# Finding a crystal with a chosen bulk modulus among crystals of space group Imm2 that contain phosphorus

Among 11 crystals of space group Imm2 that contain phosphorus, one is sought whose bulk modulus is 196 GPa within 5 GPa. Calculations with PBEsol in GPAW 26.7.0 are run on one candidate after another. Earlier calculations give the formation energy for each candidate:

| candidate | formation energy (eV/atom) |
|---|---|
| TaNbP2 | -1.0729 |
| Al2InAsP2 | -0.4101 |
| In3AsP2 | -0.2135 |
| AlIn2As2P | -0.2880 |
| Al3SbAsP | -0.3332 |
| In3As2P | -0.2074 |
| Al3AsP2 | -0.5253 |
| Al3As2P | -0.4766 |
| TaNbAsP | -0.8755 |
| Al2InP3 | -0.4569 |
| Al3In2P5 | -0.4308 |

The choice is guided by earlier results for crystals of space group Imm2 that contain phosphorus. There, crystals with a higher formation energy mostly had a lower bulk modulus.

1. We start with Al3As2P and get 77 GPa.
2. The value falls short, so we pick TaNbP2, with a lower formation energy of -1.0729 eV/atom. Its result is 212 GPa.
3. Since the result is too high, we turn to TaNbAsP, which has a higher formation energy (-0.8755 eV/atom). It gives 197 GPa.

That fits the target of 196 GPa. The crystal is found after three runs.